Which of 14 crystals that contain nitrogen has a transverse speed of sound of 4.1 km/s, within 0.1 km/s? To find out, I calculated the transverse speed of sound of the candidates one at a time with r2SCAN in the unnamed code. From earlier calculations, the volume per atom of every candidate is already known. The values are as follows.

```
candidate   structure  volume per atom (Å³)
TaNb2CN2        P-6m2                  11.0
HfNb3N4         P-6m2                  10.9
Cu3N        ReO3 type                  13.6
HfTi2NbN4       P-6m2                  10.3
In3AsPN          P3m1                  23.0
TaMoN             R3m                  12.7
Hf2TiCN2        P-3m1                  11.2
ZrZnN2           P3m1                  12.3
InN          wurtzite                  15.6
AlIn2N3          Immm                  11.3
Zr2Mo2CN        I-4m2                  14.4
LaN         rock salt                  18.7
Al2GaIn3N6       P31m                  13.1
Zr2TaC2N         P3m1                  12.1
```

For crystals that contain nitrogen, earlier results indicate that the transverse speed of sound is mostly lower where the volume per atom is larger. The choice of candidates followed this.

1. For HfNb3N4, the first candidate, the result was 4.5 km/s.
2. That is too high, so I took a crystal with a larger volume per atom next: TaMoN, with a volume per atom of 12.7 Å³. It gave 2.1 km/s.
3. The last two results, taken on a straight line, point to a volume per atom of about 11.2 Å³. With 11.2 Å³, Hf2TiCN2 comes nearest of the remaining candidates, and its result was 4.1 km/s.

The search can stop here, as this crystal matches the target value, 4.1 km/s.